Calculations with AM05 in VASP 6.6.1 are used to find, among 11 crystals that contain lithium, one whose minimum direct gap is 2.805 eV within 0.200 eV. Candidates are taken one at a time. Values of the volume per atom for all candidates, obtained in earlier calculations, are collected in the table below.

```
candidate                  volume per atom (Å³)
LiTaO3 (cubic perovskite)                  12.2
Li2O (antifluorite)                         8.2
RbLiSO (P3m1)                              23.0
LiZr2BiO6 (P4/mmm)                         13.7
LiPN2 (I-42d)                               9.3
Li2S (antifluorite)                        15.4
Li2ClF (P4/mmm)                            13.0
CsLiCrO4 (F-43m)                           19.7
Na2LiCuTe2 (P-6m2)                         24.3
LiAlSe2 (I-42d)                            23.3
LiAgF2 (P3m1)                              12.8
```

Among crystals that contain lithium, a larger volume per atom has mostly gone with a smaller minimum direct gap in earlier results, and the choice of candidates is guided by this.

Beginning with LiPN2, the result is 4.584 eV.

Too high, so the search moves to a larger volume per atom. Li2S, at 15.4 Å³, yields 4.254 eV.

The value is too high. A crystal with a larger volume per atom is taken next, CsLiCrO4 (19.7 Å³), and gives 2.840 eV.

This crystal matches the target within the tolerance and is the one sought.